The exercise asked at which pressure the density of LaN (rock salt) reached 7.219 g/cm³, within 0.020 g/cm³. Calculations with vdW-DF3-opt2 in Quantum ESPRESSO were used to answer it. The available settings were 0, 3, 6 and 9 GPa, and no calculations were made between or beyond them.

The search started with a run at 0 GPa, which gave 6.928 g/cm³. The result so far was too low. Since pressure raises the density, the next run used 3 GPa, which gave 7.077 g/cm³. Treating the last two results as lying on a straight line gave an estimate of about 5.9 GPa, so the next run was made at 6 GPa, yielding 7.220 g/cm³. The result was close enough to 7.219 g/cm³, within the tolerance, and the search stopped here.